Using the unnamed code with HSE06, we locate the thickness of a film with (10-10) faces at which SrNiO3 (P6_3mc) reaches an ionisation energy of 5.434 eV to within 0.006 eV. The available settings are limited to 4.6, 9.3, 13.9 and 18.5 Å.

The first run, at 4.6 Å, gives 5.329 eV. The result at the extreme setting lies below the target, which leaves settings on a single side. Of these, 13.9 Å is the next to run, and it returns 5.448 eV.

The runs at 4.6 Å and 13.9 Å fall on either side of the target. We choose 9.3 Å, between them, and find 5.433 eV. This satisfies the tolerance, and the search concludes.